We look for the strain along [001] under uniaxial stress that brings the uniaxial stress of FeNi6Pt (P4/mmm) to -0.67 GPa (tolerance 0.10 GPa), calculating with EAM in LAMMPS. Runs are only possible at the settings -1.5, -0.75, +0.75 and +1.5 %.

The search begins at -1.5 %, with a result of -1.17 GPa. So far the result is too low. It is known that more stretching needs more tensile stress, so +0.75 % is the next setting to try. It gives 0.68 GPa. The last two runs, joined by a straight line, point to about -0.89 %. The closest setting we can use is -0.75 %, giving -0.61 GPa. This meets the target of -0.67 GPa within tolerance, and the search ends after three runs in total.